Identifying a crystal with the target minimum direct gap among crystals with the wurtzite structure

We search 10 crystals with the wurtzite structure for a minimum direct gap of 3.57 eV, within 0.10 eV, with one PW91 calculation in GPAW 26.7.0 per candidate. Before the calculations, each structure was relaxed with PBEsol.

The mean atomic mass of each candidate is already known:

| candidate | mean atomic mass (u) |
|---|---|
| ZnS | 48.72 |
| AlSb | 74.37 |
| ZnO | 40.69 |
| MgSe | 51.64 |
| SiC | 20.05 |
| CdS | 72.23 |
| MgTe | 75.95 |
| MgS | 28.18 |
| MgO | 20.15 |
| BeO | 12.51 |

Since earlier results for crystals with the wurtzite structure show that a higher mean atomic mass mostly goes with a smaller minimum direct gap, the choice follows this trend. First, ZnS is calculated, giving 2.26 eV. Being too low, the result calls for a lower mean atomic mass. MgS, with 28.18 u, gives 3.35 eV. A linear estimate from the last two results places the target at a mean atomic mass of about 24.03 u. The closest remaining candidate is MgO, at 20.15 u, which gives 3.54 eV. This crystal matches the target of 3.57 eV within tolerance and is the one sought, found after three runs.